Using MACE-MPA-0 in MACE 0.3.16, we searched for the biaxial strain in the (0001) plane giving a mean nearest-neighbour distance of 2.4672 Å for Mn2CoIrGe2 (P-6m2), to within 0.0020 Å. Runs were possible only at -1, 0, +1 and +2 %.

Starting at 0 %, we obtained 2.4795 Å. So far the value had been too high. As stretching a crystal usually moves its atoms apart, the search continued at -1 %, where the result was 2.4664 Å.

The value was within the tolerance, which ended the search. Interpolated between the runs, 2.4672 Å itself corresponded to about -0.94 %.